We seek the biaxial strain in the (10-10) plane at which Nb2CN (R-3m) has a density of 7.865 g/cm³, to within 0.010 g/cm³. The answer comes from PET-OMat-S calculations run in UPET. The accessible settings are limited to -1, 0, +1 and +2 %.

The first setting tried is 0 %. It gives 7.767 g/cm³. The value so far is too low. It is known that stretching a crystal usually lowers its density. The next run therefore uses -1 %, which gives 7.860 g/cm³. With this value the target is reached within the tolerance. The search is complete.